Runs with PBEsol in VASP 6.6.1 determine the biaxial strain in the (0001) plane at which Zr3NbC4 (R-3m) has a density of 7.12 g/cm³, within 0.01 g/cm³. Only the settings -1, 0, +1 and +2 % are available for this search.

The search begins at 0 %, which yields 7.02 g/cm³.

The current value is too low. It is known that stretching a crystal usually lowers its density. This points the search to -1 %, and the run there gives 7.12 g/cm³.

This lies within the tolerance, so the search stops here.